Let's find, for ZrRuP (Pnma), the strain along [001] under uniaxial stress at which the uniaxial stress is −3.15 GPa, allowing 0.30 GPa either way. The calculations are done with PBEsol in the unnamed plane-wave code. Here the choice is fixed in advance: a run is possible at -1, -0.5, +0.5 and +1 % and at no other setting.

Starting with −0.5 %, the result is −1.49 GPa.

We are too high at this point. The physics helps here: more stretching needs more tensile stress. So we move to −1 %, and that gives −3.01 GPa.

Close enough to −3.15 GPa, and the search ends after two runs.